The aim of this search is to identify, among 9 crystals of space group C2 that contain selenium, one whose lattice parameter c equals 5.2682 Å to within 0.0500 Å. Each candidate was calculated individually with the unnamed plane-wave code at the rVV10 level.

For all candidates, the mean atomic mass is available beforehand, as listed below.

```
candidate      mean atomic mass (u)
TeSe                         103.29
VCrP2Se8                      66.39
Te5Se                        119.50
Hf3Te2Se2S2                  112.53
ZrHf2Te2Se2S2                102.83
TeSe5                         87.08
TeSe11                        83.02
Zr2HfTe2Se2S2                 93.13
Zr3Te2Se2S2                   83.44
```

The choice of the next candidate draws on earlier results for crystals of space group C2 that contain selenium, in which a higher mean atomic mass was mostly accompanied by a larger lattice parameter c.

The first candidate is ZrHf2Te2Se2S2, for which the lattice parameter c comes out at 6.5042 Å. The value lies above the target. The next candidate, TeSe11, has a lower mean atomic mass of 83.02 u and yields 5.2541 Å. The search thus ends with this crystal, whose value agrees with the target of 5.2682 Å within the tolerance.